### Finding the strain along [001] under uniaxial stress that gives Sc2O3 (C2/m) a target minimum direct gap

The task is to find the strain along [001] under uniaxial stress that gives Sc2O3 (C2/m) a minimum direct gap of 3.69 eV, to within 0.01 eV. The runs use PBEsol in SIESTA 5.4.2. Calculations are available only at the following settings: 0, +1.5, +3 and +4.5 %.

The first run, at 0 %, gives 3.77 eV. Starting at an extreme setting gave a value above the target. The remaining candidates therefore all lie on one side, and +1.5 % is tried next. The result is 3.73 eV. The linear estimate from the last two runs is about +3.0 %. We take +3 %, the nearest setting available, and obtain 3.69 eV. That falls within the tolerance, which ends the search. It took three runs in total.